We sought the biaxial strain in the (100) plane at which the volume per atom of Zn3CdO4 (Cm) reached 13.084 Å³ to within 0.020 Å³, using PBEsol calculations in VASP. The available runs covered -2, -1, 0, +1 and +2 % and no other settings.

The first run, at -2 %, gave 12.613 Å³. Because stretching a crystal usually gives it more volume, and the value so far was too low, we moved to -1 %. It gave 12.738 Å³. A linear estimate from the last two runs put the target near +1.8 %, so we ran at +2 %, the closest setting available. It gave 13.072 Å³. That result lay close enough to the target of 13.084 Å³, so no further runs were made.